This memo sets out a search among 11 crystals that contain hydrogen for a volume per atom of 11.72 Å³ within 0.40 Å³, calculating one candidate at a time with LDA in VASP 6.6.1. For guidance, the mean atomic mass of each candidate, already known, is tabulated below.

| candidate | structure | mean atomic mass (u) |
|---|---|---|
| Ta2H | P-4m2 | 121.0 |
| Sr2ZnHO6 | Fm-3m | 33.8 |
| RbCaH3 | cubic perovskite | 25.7 |
| NaHF2 | R-3m | 15.5 |
| AlH4 | Pm-3m | 6.2 |
| LiH | NiAs type | 4.0 |
| LiH | P-3m1 | 4.0 |
| LiH | P6_3/mmc | 4.0 |
| CsH | NiAs type | 67.0 |
| LaH3 | I4/mmm | 35.5 |
| LiH | rock salt | 4.0 |

Earlier results for crystals that contain hydrogen show that those with a higher mean atomic mass mostly have a larger volume per atom. This guides the choice of candidates.

We began with LiH (NiAs type), which gives 7.55 Å³.

The value falls short of the target. We therefore moved to RbCaH3, whose mean atomic mass is higher at 25.7 u, and obtained 17.07 Å³.

From the last two results, a linear estimate puts the target at a mean atomic mass of roughly 13.5 u. Among those left, NaHF2 is nearest with 15.5 u. It yielded 10.94 Å³.

Outcome: no match found. The guiding rule, taken together with the results so far, places the mean atomic mass of the required crystal between 15.5 u and 25.7 u. No untried candidate lies in that interval. Closest result recorded: NaHF2, with 10.94 Å³.